# Finding the biaxial strain in the (110) plane that gives BeO (P4_2/mnm) the right minimum direct gap

At what biaxial strain in the (110) plane does BeO (P4_2/mnm) arrive at a minimum direct gap of 6.247 eV, give or take 0.040 eV? The search below answers this with PBEsol calculations in the unnamed plane-wave code. Because runs can only be performed at 0, +1.5, +3 and +4.5 %, the question comes down to choosing among these settings.

At 0 %, the opening run comes out at 7.125 eV. The search began at the edge of the range, where the result turned out too high. That narrowed the options to settings on one side only, and the following run, with +3 %, gives 6.546 eV. Fitting a straight line to the last two points puts the target near +4.5 %. At +4.5 %, the nearest setting available, the result is 6.241 eV. That falls inside the tolerance, which brings the search to a close.